### TaNbW2S8 (Pmm2): the volume per atom as a function of the biaxial strain in the (010) plane

This search looks for the biaxial strain in the (010) plane at which the volume per atom of TaNbW2S8 (Pmm2) equals 19.234 Å³, with a tolerance of 0.090 Å³. The calculations are done with PBE+D3(BJ) in VASP 6.6.1. Results can be obtained at 0, +1.5, +3 and +4.5 %, but not at intermediate settings.

At 0 %, the starting point, the result is 18.069 Å³. So far the result is too low. It is known that stretching a crystal usually gives it more volume. The search therefore moves to +3 %, which gives 19.035 Å³. The value moved toward the target without reaching it, so the search continues to +4.5 %. There the result is 19.480 Å³. The search ends without a match. Settings +3 % and +4.5 % are neighbours, and their results bracket the target of 19.234 Å³. Neither is within the tolerance. The nearest result is 19.035 Å³, from +3 %. Linear interpolation places the target at about +3.7 %.